## Searching among crystals of space group P-6m2 for a given volume per atom

Using r2SCAN+rVV10 in the unnamed plane-wave code, we calculate the volume per atom of one candidate after another from 11 crystals of space group P-6m2 until one comes within 0.5 Å³ of 24.2 Å³. For each candidate we already know the mean atomic mass, as listed below.

\begin{tabular}{lr}
\hline
candidate & mean atomic mass (u) \\
\hline
GaN & 41.87 \\
NbW2MoSe8 & 99.03 \\
NbW2MoS8 & 67.75 \\
W2Te3Se & 138.24 \\
InCu2Sb & 90.92 \\
NbW2MoTe8 & 131.44 \\
W3MoSe8 & 106.60 \\
NbW2MoSe4S4 & 83.39 \\
ScAlGa2O6 & 30.74 \\
InAu4 & 180.54 \\
ScPbSbBr2 & 106.74 \\
\hline
\end{tabular}

The choice is guided by earlier results for crystals of space group P-6m2, in which those with a higher mean atomic mass mostly have a larger volume per atom as well. We start with NbW2MoS8. Its volume per atom is 18.4 Å³. That is too low, so the next candidate is a crystal with a higher mean atomic mass: NbW2MoSe8, whose mean atomic mass is 99.03 u. It gives 21.0 Å³. Assuming a straight line through the last two results gives an estimated mean atomic mass of 137.53 u. Of the candidates still open, W2Te3Se, with 138.24 u, is closest. It gives 24.3 Å³. This crystal is therefore the one we were looking for, and no further candidates need checking.